**Share of P replaced by As as a control on the lattice parameter a of AlIn4SbP4 (I-4)**

We sought the share of P replaced by As at which the lattice parameter a of AlIn4SbP4 (I-4) reached 9.3953 Å to within 0.0100 Å, using PBEsol calculations in Quantum ESPRESSO 7.5. Runs were possible only at 0, 25, 50, 75 and 100 %.

The first run, at 50 %, gave 9.4655 Å.

The result exceeded the target. To find the direction, a second run followed at 100 %, which gave 9.6108 Å.

A linear estimate from the last two runs put the target near 26 %, so we ran at 25 %, the closest setting available. It gave 9.3964 Å.

This was within the tolerance, and the search ended after three runs.